## Which pressure gives Sc7InN8 (P2/m) the volume per atom we want?

The task is to find the pressure at which Sc7InN8 (P2/m) has a volume per atom of 11.1 Å³, within 0.1 Å³. I use PBE in VASP 6.6.1 for the calculations. I can only run the calculations at 0, 3, 6 and 12 GPa, so the answer must be picked from these settings.

At 0 GPa, the first result is 11.7 Å³.

The value so far is too high. Since pressure lowers the volume per atom, I know which side to search on, and I try 6 GPa next. It gives 11.4 Å³.

I fit a straight line to the last two runs and read off about 12.0 GPa. The run at 12 GPa, the nearest available setting, gives 11.1 Å³.

The result lies within the tolerance, so I am done after three runs.